**The band gap of crystals that contain lithium and the choice of a suitable crystal**

From 11 crystals that contain lithium, a crystal is to be identified whose band gap is 2.36 eV, within 0.10 eV. The band gap is obtained one candidate at a time from PBEsol calculations in VASP 6.6.1.

The formation energy of each candidate is known from earlier calculations and is listed below.

```
candidate    structure  formation energy (eV/atom)
LiMnPO4        P-42_1m                      -2.115
Li4VInO6            Cm                      -2.109
LiPt7            Fm-3m                      -0.251
CaLi4MgSi2         R3m                      -0.243
Li2AlGaSe4          Pc                      -0.971
Li4Zn3CdAs4      P-43m                      -0.486
Li5Al4           P-3m1                      -0.184
SrLi9Co2        P6/mmm                       0.297
CaLiGaP2         I-4m2                      -0.726
LiCu2           P6/mmm                       0.051
Li5BrCl4          Immm                      -1.830
```

The choice is guided by earlier results for crystals that contain lithium: where the formation energy is higher, the band gap mostly takes a smaller value.

1. The search begins with LiCu2. Its band gap is calculated to be 0.00 eV.
2. The value is too low. Taking Li2AlGaSe4 next, whose formation energy is -0.971 eV/atom and thus lower, gives 2.33 eV.

As this agrees with the target value of 2.36 eV within the tolerance, this crystal is the one sought.